Here's a search for the pressure at which Hf3SiO8 (P2/m) has a minimum direct gap of 3.04 eV (tolerance 0.01 eV). All runs are PBE, done in CP2K. The crystal structures were relaxed beforehand with a different method, PBEsol. Only 0, 4, 8 and 12 GPa are available as settings for the runs, so intermediate values can't be checked directly.

I started at 12 GPa and got 3.19 eV. That first value was too high, and because it came from the setting at the edge of the range, there's just one direction left to try. 8 GPa came next and gave 3.10 eV.

Going by a straight line through the previous two points, the target should be near 5.3 GPa. At 4 GPa, the nearest setting on offer, the result is 3.04 eV. Good enough, as it's inside the tolerance, and the search ends there.